I sought the thickness of a film with (11-20) faces at which the mean nearest-neighbour distance of TiMoN2 (P-6m2) comes to 2.012 Å with a tolerance of 0.004 Å, running LDA calculations in Quantum ESPRESSO at several settings. Calculations are available only at the following settings: 4.3, 5.7, 7.1 and 8.6 Å.

The run at 8.6 Å, with which I began, gives 2.030 Å. I began at one end of the range of settings, and the result there was too high. All remaining candidates lie on the opposite side, so the second run uses 5.7 Å. It gives 1.992 Å.

Because 5.7 Å and 8.6 Å give results on opposite sides of the target, I next ran at 7.1 Å, which lies between them, and found 2.014 Å. That is close enough to 2.012 Å, and the search is complete.